Let's find the biaxial strain in the (100) plane at which the density of BaSrZr2O6 (Amm2) hits 5.93 g/cm³, within 0.03 g/cm³. We use VASP with PBEsol for each run. Keep in mind that runs are possible only at -3, -1.5, 0, +1.5 and +3 %, and at no other setting.

At 0 %, our first calculation comes out at 5.81 g/cm³. Here the physics tells us where to go: stretching a crystal usually lowers its density. Our value is too low, so we step to -3 % and get 6.08 g/cm³.

A straight line through the last two runs reaches the target at about -1.3 %. The nearest setting we can use is -1.5 %, and it gives 5.94 g/cm³. That is within the tolerance, and the search stops after three runs.